**Finding the biaxial strain in the (110) plane that gives CoSi (P2_13) a chosen in-plane stress**

Which biaxial strain in the (110) plane gives CoSi (P2_13) an in-plane stress of −6.8 GPa, within 1.0 GPa? Calculations with PBEsol, carried out in VASP 6.6.1, settle this. No settings other than -3, -1.5, +1.5 and +3 % can be run.

The first setting tried is −3 %. It gives −15.2 GPa. So far the value is too low. The relevant fact is that more stretching needs more tensile stress. Accordingly, −1.5 % is tried next. Its result is −7.2 GPa. This meets the target of −6.8 GPa within the tolerance. Two runs were needed in total.